## Finding the biaxial strain in the (001) plane that gives SnPb2SeS2 (I4/mmm) a chosen density

For SnPb2SeS2 (I4/mmm), the question is which biaxial strain in the (001) plane brings the density to 7.64 g/cm³ within 0.02 g/cm³. Calculations with LDA in CP2K were used to find out. In practice, runs were possible at the following settings and no others: -0.75, 0, +0.75 and +1.5 %.

The first run, at 0 %, gives 7.55 g/cm³. It is known that stretching a crystal usually lowers its density. As the result up to this point was too low, this pointed towards -0.75 %, which gave 7.65 g/cm³. Since this is within the tolerance, the search stopped at this point, having taken two runs.